Picking a crystal from crystals of space group F-43m by its density

Among 10 crystals of space group F-43m, the search looks for one whose density comes to 7.10 g/cm³, give or take 0.20 g/cm³, calculating candidates one by one with r2SCAN+SOC in the unnamed code. For every candidate, the mean atomic mass is known in advance and given in the following table.

| candidate | mean atomic mass (u) |
|---|---|
| HfSiO4 | 45.10 |
| Li2HgBi | 105.86 |
| LiZnAuSn | 97.00 |
| K2ScBO4 | 24.74 |
| InCu2Ag | 87.45 |
| Li2AgBi | 82.68 |
| Na2CdGe | 57.75 |
| LiScAuSn | 91.89 |
| CsRbPtCl6 | 69.57 |
| K2InBO4 | 33.48 |

For crystals of space group F-43m, previous calculations show that those with a higher mean atomic mass usually also have a higher density, and the search makes use of this trend.

The calculation begins with Na2CdGe and returns 4.57 g/cm³. The result falls short, which calls for a crystal with a higher mean atomic mass. The choice falls on InCu2Ag, at 87.45 u, and the calculation gives 9.41 g/cm³. A linear estimate places the target at a mean atomic mass of around 73.27 u, so the next candidate is CsRbPtCl6, whose mean atomic mass is 69.57 u. It gives 3.95 g/cm³. A straight line through the last two results puts the target at a mean atomic mass of about 79.89 u. Of the crystals left, Li2AgBi comes closest with 82.68 u, and it gives 6.99 g/cm³. That is within the tolerance, so this crystal is the one the search was looking for, found after four runs.